A screen of crystals that contain zinc by density

Which of 8 crystals that contain zinc had a density of 4.59 g/cm³, within 0.07 g/cm³? The density was calculated for one candidate at a time with r2SCAN+rVV10 in VASP 6.6.1. The mean atomic mass was already known for every candidate, as the table below lists.

```
candidate,mean atomic mass (u)
ZnS (wurtzite),48.72
ZnSe (zinc blende),72.18
KZnF3 (cubic perovskite),32.29
CaZnI4 (P4/mmm),102.18
ZnCd2Te3 (Cmmm),112.17
ZnCd2Te3 (P-3m1),112.17
Zn2AsP3 (P-6m2),49.77
ZnSnI6 (Fm-3m),118.19
```

This rule held for crystals that contain zinc in earlier results: those with a higher mean atomic mass mostly had a higher density. It shaped the order of the search. The first candidate was ZnS, with a density of 4.17 g/cm³. Too low, and the search moved to a higher mean atomic mass, choosing ZnSe (72.18 u), which gave 5.32 g/cm³. According to a linear estimate, the target corresponded to a mean atomic mass of about 57.29 u. The best match left was Zn2AsP3, at 49.77 u, giving 4.90 g/cm³. Here the trail went cold. The wanted crystal, going by the results and the rule that had shaped the search, needed a mean atomic mass between 48.72 u and 49.77 u. Every candidate still waiting to be tried fell outside those bounds. Of all the crystals computed, Zn2AsP3's value of 4.90 g/cm³ had been the closest.